# Which biaxial strain in the (010) plane gives Ti2W2Si3Ge (Pmm2) the right density of states near the Fermi level

The question here is at which biaxial strain in the (010) plane the density of states near the Fermi level of Ti2W2Si3Ge (Pmm2) reaches 0.318 states/eV per atom, within 0.004 states/eV per atom. We'll answer it with SCAN calculations in VASP 6.6.1. All structures had already been relaxed with PBEsol before these calculations. We can only run it at -2, -1, 0, +1 and +2 %, so those are the settings to pick from.

At +2 %, the result is 0.404 states/eV per atom. Too high on the first try, and that was at the end of the range, so there is nothing further in that direction. We go to 0 %, which comes out at 0.357 states/eV per atom. If you draw a straight line through the last two points, it reaches the target near −1.7 %. So we go to −2 %, the closest available, and get 0.319 states/eV per atom. So we're within the tolerance, and that ends the search.